To find the pressure at which SiGe3O8 (Immm) has a band gap of 2.523 eV (within 0.010 eV), I did a series of PBEsol runs with VASP. The set-up only allows runs at 0, 1.5, 3, 4.5 and 6 GPa, so I can't check any intermediate values.

To begin with I did a run at 6 GPa and got 2.555 eV. The first run used a setting at one end of the range, and its result was too high. That leaves only the settings on one side, so I tried 3 GPa next, which gave 2.409 eV.

With the target somewhere between the values at 3 GPa and 6 GPa, the obvious next step was a run at 4.5 GPa. It came out at 2.483 eV. So the search ends without a match. The target, 2.523 eV, falls between the results for the neighbouring settings 4.5 GPa and 6 GPa, and neither is within the tolerance. The closest result is 2.555 eV, for 6 GPa. On a straight line between the two, the target would be met at about 5.3 GPa.